At which pressure does the Fermi velocity of NbRuN2 (P4/mmm) come to 4.08 ×10⁵ m/s, within 0.01 ×10⁵ m/s? We answer this with PBE runs in VASP. The only settings we can calculate are 0, 3, 6, 9 and 12 GPa.

At 0 GPa the calculation returns 3.99 ×10⁵ m/s. The value from the first run, at an end of the range, is too low. The search therefore continues on the remaining side with 3 GPa, and the result is 4.04 ×10⁵ m/s. The linear estimate from the last two runs points to 5.4 GPa. We run at 6 GPa, the closest setting we have, and get 4.10 ×10⁵ m/s. The search ends here without a setting that fits. Results for 3 GPa and 6 GPa lie on either side of 4.08 ×10⁵ m/s, and neither is close enough. Of the two, 6 GPa is closest, giving 4.10 ×10⁵ m/s. Interpolating linearly between them gives about 5.0 GPa.